## Required pressure for a given change in volume per atom of TiH2 (I4/mmm)

I need the pressure at which TiH2 (I4/mmm) has a change in volume per atom of -3.6 %, with a tolerance of 0.2 %. To find it I ran LDA calculations in SIESTA 5.4.2 at several settings. The settings open to me are 3, 6, 9 and 12 GPa. Nothing in between can be run.

Starting point: 9 GPa, with a result of -5.0 %. Too low. A single run gives no direction, so I added a run at 6 GPa and got -3.5 %. This is close enough to the target of -3.6 %, and the search ends after two runs.